Looking among 13 crystals of space group P4mm that contain palladium for a density of states near the Fermi level of 0.33 states/eV per atom within 0.01 states/eV per atom. Density of states near the Fermi level is calculated for one candidate at a time, with PBE in CP2K 2026.2. From earlier calculations, the candidates have the following mean nearest-neighbour distances.

| candidate | mean nearest-neighbour distance (Å) |
|---|---|
| BaPd2AsP | 2.67 |
| AlGaNiPd | 2.56 |
| AlGaCoPd | 2.54 |
| SrZrPd4Si4 | 2.56 |
| La2Ga4Pd3Ir | 2.69 |
| AlPd2Ir2As | 2.46 |
| La2Pd3IrGe4 | 2.68 |
| SrPd2AsP | 2.65 |
| Pd3PtSi4 | 2.48 |
| La2Pd3IrSi4 | 2.62 |
| NiPdSiGe | 2.39 |
| AlGaPdPt | 2.67 |
| La2Pd3IrSn4 | 2.83 |

Earlier results for crystals of space group P4mm that contain palladium show that those with a larger mean nearest-neighbour distance mostly have a higher density of states near the Fermi level. This guides the choice. Start with AlGaNiPd. Its density of states near the Fermi level is 0.39 states/eV per atom. To bring the result down, AlGaCoPd was tried, having a smaller mean nearest-neighbour distance of 2.54 Å. It gives 0.33 states/eV per atom. It is within tolerance, so this is the crystal sought.